## Target work function for TiMoN2 (P-3m1): a scan over thickness of a film with (10-10) faces

The target is a work function of 3.90 eV for TiMoN2 (P-3m1), with a tolerance of 0.02 eV. The setting varied is the thickness of a film with (10-10) faces. Each run uses PBEsol in the unnamed code. The set of possible settings was limited to 4.9, 7.4, 9.8 and 12.3 Å.

The starting point is 9.8 Å. It gives 4.28 eV.

The target is lower than this. A second point at 7.4 Å is taken to find the direction. It returns 4.31 eV.

The change made things worse. We therefore go to the other side, at 12.3 Å. It gives 3.91 eV.

The result falls within the tolerance. In total, the search took three runs.